The question is at which pressure the band gap of C4S3Cl4 (P-1) reaches 2.961 eV, within 0.020 eV. I answered it with HSE06+D3 calculations in VASP 6.6.1. We can run the calculations at 0, 1, 2 and 3 GPa and at no other setting.

A first calculation at 0 GPa returns 3.223 eV. The opening run was at the limit of the settings and gave too high a value. All other settings are therefore on the same side, and 2 GPa came next. It returned 2.963 eV. With this result inside the tolerance, the search is complete after two runs.